# Selecting one of the crystals of space group R3m that contain nitrogen by its density

Which of 10 crystals of space group R3m that contain nitrogen has a density of 4.209 g/cm³, within 0.100 g/cm³? The density is calculated one candidate at a time with PBE in the unnamed plane-wave code.

The mean atomic mass of each candidate is already known. It is listed below.

<table>
<tr><th>candidate</th><th>mean atomic mass (u)</th></tr>
<tr><td>NaCNO</td><td>16</td></tr>
<tr><td>YSc5In2N8</td><td>41</td></tr>
<tr><td>KAg3H2N2</td><td>49</td></tr>
<tr><td>BaSrCa2N2Cl2</td><td>51</td></tr>
<tr><td>Ga2In3N5</td><td>55</td></tr>
<tr><td>MgGeN2</td><td>31</td></tr>
<tr><td>Ge2SiN4</td><td>33</td></tr>
<tr><td>Si2GeN4</td><td>26</td></tr>
<tr><td>GeSn2N4</td><td>52</td></tr>
<tr><td>AlGaPN</td><td>35</td></tr>
</table>

Earlier results for crystals of space group R3m that contain nitrogen show that those with a higher mean atomic mass mostly have a higher density. This guides the choice.

The first candidate is KAg3H2N2. Its density comes out at 5.293 g/cm³. The result exceeds the target. We move to YSc5In2N8, with a lower mean atomic mass of 41 u, and get 5.545 g/cm³. For YSc5In2N8, the value moved the wrong way. The mean atomic mass is therefore not the only factor. The search goes on. To bring the value down, a crystal with a lower mean atomic mass is chosen. This is MgGeN2 (31 u), which gives 4.208 g/cm³. This meets the target of 4.209 g/cm³. The search ends here.